Using PET-MAD-S 1.6+D3(BJ) in UPET, we calculate the transverse speed of sound of 11 crystals of three elements one at a time until one reaches 2.09 km/s, within 0.20 km/s. The table lists the mean nearest-neighbour distance of every candidate, taken from earlier calculations.

```
candidate                   mean nearest-neighbour distance (Å)
Al4SbAs3 (P-43m)                                         2.4892
CaMoN2 (P6_3/mmc)                                        2.1949
YSc4N5 (I4/mmm)                                          2.2012
Al2InBi3 (I-4m2)                                         2.7743
AlCuTe2 (P3m1)                                           2.5575
TaNbP2 (C2)                                              2.5166
CsSnBr3 (cubic perovskite)                               3.1338
NbVO5 (Pmn2_1)                                           1.7572
Cd3Hg2Te5 (R3m)                                          2.8209
Ga6As5P (P3m1)                                           2.4172
B2PN (Pmc2_1)                                            1.6960
```

The choice follows a trend seen in earlier results for crystals of three elements. Those with a larger mean nearest-neighbour distance mostly have a lower transverse speed of sound.

We start with YSc4N5, whose transverse speed of sound comes out at 5.78 km/s. That is too high, so we turn to a crystal with a larger mean nearest-neighbour distance: CsSnBr3, with 3.1338 Å. It gives 1.53 km/s. That is too low, so we turn to a crystal with a smaller mean nearest-neighbour distance: Cd3Hg2Te5, with 2.8209 Å. It gives 1.23 km/s. The result for Cd3Hg2Te5 moves away from the target, against the rule of thumb, so the mean nearest-neighbour distance does not decide everything. Since the value lies below the target, we move to a smaller mean nearest-neighbour distance and take AlCuTe2, at 2.5575 Å. It yields 1.99 km/s. So this is the crystal we want. The search takes four runs in total.